The task is to pick out, from 14 crystals that contain niobium, a crystal whose density of states near the Fermi level is 0.22 states/eV per atom within 0.02 states/eV per atom. Each candidate is calculated in turn with PBE, using CP2K. From earlier calculations, the volume per atom of each candidate is already known. Here they are:

| candidate | volume per atom (Å³) |
|---|---|
| ScNbSi4 (I4/mmm) | 17.6 |
| TaNbV2Si4 (Pmmm) | 14.5 |
| NbAl2 (I4/mmm) | 16.5 |
| Ti3NbSi4 (Pmmm) | 15.0 |
| NbWO5 (I4mm) | 18.6 |
| ZrNb2C3 (P-3m1) | 11.9 |
| Nb2MoCN2 (P-6m2) | 10.9 |
| Nb4CS2N (P-3m1) | 13.7 |
| HfTiNb2N4 (P2/m) | 10.7 |
| NbN (WC type) | 10.9 |
| Sr2NbRuO6 (I4/m) | 13.0 |
| Nb4N5 (I4/m) | 11.4 |
| KLaTiNbO6 (F-43m) | 12.7 |
| NbAl2Ir (I-4m2) | 15.5 |

Among crystals that contain niobium, a larger volume per atom has mostly gone with a higher density of states near the Fermi level in earlier results. That helped decide which candidate to try.

Starting with ScNbSi4, the result was 0.57 states/eV per atom.

Since the result is above the target, I moved to a smaller volume per atom and took KLaTiNbO6 (12.7 Å³), which gave 0.21 states/eV per atom.

Since that is close enough to 0.22 states/eV per atom, this crystal is the one the search was meant to find, and the search ends after two runs.